For Ca2HN (P-3m1), we search for the strain along [0001] under uniaxial stress that gives a band gap of 1.81 eV within 0.01 eV. The runs use r2SCAN in Quantum ESPRESSO. The structures come from an earlier relaxation with PBEsol. Calculations are available only at -3, -2, -1 and 0 %.

We start at 0 %. This gives 1.96 eV. The search began at an end of the available settings. That result exceeds the target. The next candidate is -2 %, on the only side left. It yields 1.86 eV. A linear estimate from the last two runs gives about -3.0 %. We run at -3 %, the closest setting, and obtain 1.81 eV. The result lies within the tolerance. The search ends after three runs.